To identify which of 10 crystals that contain strontium has a maximum zone-centre phonon frequency without LO shift of 566 cm⁻¹ within 30 cm⁻¹, we compute the maximum zone-centre phonon frequency without LO shift of individual candidates sequentially with SevenNet-0 in SevenNet. Earlier calculations provide the bulk modulus for every candidate, as summarised in the following table.

| candidate | structure | bulk modulus (GPa) |
|---|---|---|
| Sr2Ti2P2OF2 | I4/mmm | 85.07 |
| BaSrRu2O6 | P4/mmm | 141.62 |
| BaSrZrNbO6 | Pmmm | 152.80 |
| Sr3HfF10 | Pmmm | 75.69 |
| SrZrAl2O6 | P4/mmm | 200.59 |
| Sr2SbF | P4/mmm | 34.84 |
| BaSr3HF7 | Amm2 | 54.74 |
| Ba2SrCaCu4Bi4 | C2/m | 38.09 |
| Sr4Sb2O | I4/mmm | 40.31 |
| Sr3Ru2SnO9 | P4/mmm | 146.25 |

The choice of the next candidate is informed by earlier results for crystals that contain strontium, in which the maximum zone-centre phonon frequency without LO shift tends to be higher where the bulk modulus is higher. We begin with BaSrZrNbO6, for which the maximum zone-centre phonon frequency without LO shift comes out as 645 cm⁻¹. The result being too high, the search proceeds to BaSrRu2O6, whose bulk modulus of 141.62 GPa is lower. It returns 548 cm⁻¹. This crystal is therefore the one sought, and the search ends after two runs.